One of 8 crystals of space group P4/mmm is wanted whose bulk modulus is 63.40 GPa within 7.00 GPa. The bulk modulus comes from PBE runs in CP2K 2026.2, one crystal per run. The volume per atom of each candidate is known from earlier calculations:

| candidate | volume per atom (Å³) |
|---|---|
| Ge2SeS | 21.6 |
| Al2CuIr | 13.6 |
| LiInO | 14.0 |
| AuPt | 16.7 |
| ZrSnPb2O6 | 14.6 |
| ZrTiC2 | 11.8 |
| LiInS | 22.7 |
| LiInSe | 26.0 |

Among crystals of space group P4/mmm, a larger volume per atom has mostly gone with a lower bulk modulus in earlier results, and the search uses this.

LiInSe comes first and gives 24.18 GPa.

The result is below the target. We move to a smaller volume per atom and take LiInS (22.7 Å³), which gives 29.78 GPa.

Too low, so next comes a crystal with a smaller volume per atom: Ge2SeS, at 21.6 Å³. It gives 60.98 GPa.

The target is met by Ge2SeS, at 60.98 GPa, found after three runs.